Reaching a target density of states near the Fermi level for TaCo3Ru3W (P4mm) by varying the biaxial strain in the (001) plane

To find the biaxial strain in the (001) plane for which the density of states near the Fermi level of TaCo3Ru3W (P4mm) equals 0.919 states/eV per atom within 0.004 states/eV per atom, we run a series of PBEsol calculations in VASP. The choice is restricted to the settings -1.5, -0.75, 0, +0.75 and +1.5 %, since runs are possible at these values only.

At 0 %, the starting point, the result is 0.885 states/eV per atom. Since the result is too low and the direction is not yet known, a second run at -1.5 % is needed. It yields 0.835 states/eV per atom. A linear estimate from the last two results puts the target near +1.02 %. We therefore run at +0.75 %, the closest available setting, and obtain 0.903 states/eV per atom. From a linear estimate based on the last two runs, the target lies at about +1.28 %. Running at +1.5 %, the nearest available setting, yields 0.921 states/eV per atom. With the result inside the tolerance around the target of 0.919 states/eV per atom, the search is complete.